### Searching crystals that contain silicon for a target density

The task is to find, among 9 crystals that contain silicon, the one with a density of 3.588 g/cm³ within 0.100 g/cm³. Calculations with PET-OMat-S in UPET treat the candidates one by one.

The candidates and their known mean atomic masses are as follows.

| candidate | structure | mean atomic mass (u) |
|---|---|---|
| W2MoSi6 | C2/m | 70.2 |
| Ti2CoNiSi2 | Pmn2_1 | 44.9 |
| GaAgSi | half-Heusler | 68.6 |
| V4Co4SiGe3 | P-43m | 57.1 |
| Ta3SiC2 | P6_3/mmc | 99.2 |
| Si4GeSn2C5 | Pm | 40.2 |
| HfSi4GeN8 | I-4 | 34.0 |
| NbCrSiC | R3m | 46.2 |
| Si4GeC3 | P-4m2 | 27.6 |

Among crystals that contain silicon, a higher mean atomic mass mostly goes with a higher density, according to earlier results. The search uses this to choose candidates.

1. Starting with NbCrSiC, the search obtains 6.067 g/cm³.
2. The value is too high, so Si4GeC3, with a lower mean atomic mass of 27.6 u, comes next and gives 3.649 g/cm³.

The search ends here, after two runs, with this crystal as the answer.